Which biaxial strain in the (0001) plane gives Ga2In2Se3S (P3m1) a minimum direct gap of 1.17 eV, within 0.03 eV? Each run is an r2SCAN+rVV10 calculation in VASP. All geometries come from a prior relaxation with PBE+D3(BJ). Runs are limited to -3, -2, -1 and 0 %.

Starting at 0 %, the result is 0.96 eV. The first run used a setting at one end of the available range, and its value came out too low. Only settings on one side remain, so the next run uses -1 %. It gives 1.15 eV. This meets the target within the tolerance, and no further runs are needed.